We search 12 crystals of four elements for one with a band gap of 1.3 eV to within 0.2 eV, running LDA calculations in GPAW 26.7.0 one candidate at a time. The geometries used here come from an earlier relaxation with r2SCAN.

The table below gives the known mean atomic mass of each candidate.

```
candidate	structure	mean atomic mass (u)
Co3NiSi3Ge	Pm	49.05
NaH3SeO5	Cc	18.50
TiTaNbRu3	Amm2	104.16
GeSnPbC	Pmm2	102.64
Al3Ga2InP6	Pm	43.42
Sc3Ga2InN6	C2	39.43
In2AuSn2Sb	R3m	130.97
GaIn5As3N3	P3m1	75.88
Zn2HgSe2S	Imm2	86.89
HfSi2SnO8	Cm	40.11
Ga2TeSeS	Cc	75.62
ZrSi2GeO8	P3m1	29.00
```

Earlier results for crystals of four elements show that those with a higher mean atomic mass mostly have a smaller band gap. We use this to guide the choice.

For In2AuSn2Sb, the first candidate, we obtain 0.0 eV.

Since the result is below the target, we pick a crystal with a lower mean atomic mass, namely GeSnPbC (102.64 u). It gives 0.0 eV.

The value falls short, so we look for a lower mean atomic mass. GaIn5As3N3 has 75.88 u and gives 0.0 eV.

With the result below the target, the next choice is Co3NiSi3Ge, which has a lower mean atomic mass of 49.05 u. Its result is 0.0 eV.

Too low. We move to NaH3SeO5, whose mean atomic mass is lower at 18.50 u, and get 3.8 eV.

From a straight line through the last two points, the target should sit at a mean atomic mass of about 38.60 u. Sc3Ga2InN6, at 39.43 u, is the closest one left and gives 1.5 eV.

This crystal is the one we were looking for, and the search stops here.